**Tuning the volume per atom of Si3GeO8 (P3) through the biaxial strain in the (10-10) plane**

The aim of this part of the work was to locate the biaxial strain in the (10-10) plane for which the volume per atom of Si3GeO8 (P3) equals 16.457 Å³ within a tolerance of 0.040 Å³. The calculations were carried out with PBE in GPAW. Since runs are possible only at -1, 0, +1 and +2 %, the answer is restricted to these values.

We began at 0 %, where the calculation yields 16.709 Å³. It is known that stretching a crystal usually gives it more volume. As the current result was too high, this pointed to −1 % as the next setting, and the run there gave 16.449 Å³. This value lies within the tolerance, so the search was complete after two runs.